**Determination of the thickness of a film with (11-20) faces at which AlP (wurtzite) attains a prescribed mean nearest-neighbour distance**

The task is to find the thickness of a film with (11-20) faces at which the mean nearest-neighbour distance of AlP (wurtzite) reaches 2.331 Å, within 0.001 Å. This is answered by calculations with PBEsol in the unnamed plane-wave code. The settings for which runs can be made are limited to 5.8, 9.7, 13.5 and 17.4 Å. Values between or beyond these cannot be calculated.

At 9.7 Å, the first calculation yields 2.336 Å. This exceeds the target. To learn which way to go, a second run is made at 5.8 Å, which gives 2.331 Å. This lies within the tolerance of the target value, and no further runs are needed.